Among 11 films with (11-20) faces, we look for an ionisation energy of 4.85 eV, to within 0.05 eV, running PBE+D3 in Quantum ESPRESSO for one candidate after another. Prior to these calculations, PBEsol was used to relax the structures.

Listed below is the band gap for each candidate, taken from earlier calculations.

```
candidate        crystal structure    film  band gap (eV)
LiAlO2(11-20)                 R-3m   8.4 Å          3.535
GaInSb2(11-20)                P3m1   8.9 Å          0.942
CdZnS2(11-20)                 P3m1   7.9 Å          2.220
Al2PN(11-20)                   R3m  10.3 Å          0.805
LiAlS2(11-20)                  R3m  11.3 Å          2.239
Mg3P2(11-20)                 P-3m1  12.4 Å          0.969
CdHgTeS(11-20)                 R3m   8.7 Å          0.914
CdHgTeSe(11-20)                R3m   8.9 Å          0.820
In2AsN(11-20)                 P3m1   7.7 Å          0.400
ZnCdTe2(11-20)                 R3m   8.9 Å          1.643
AlInO3(11-20)                  R3m   9.7 Å          1.410
```

Earlier results for films with (11-20) faces show that those with a larger band gap mostly have a higher ionisation energy. This guides the choice.

A first calculation, for AlInO3(11-20), returns 5.68 eV. That is too high, so a crystal with a smaller band gap is next: In2AsN(11-20), whose band gap is 0.400 eV. It gives 4.90 eV. With a result matching 4.85 eV, this crystal is the one looked for. It took two runs.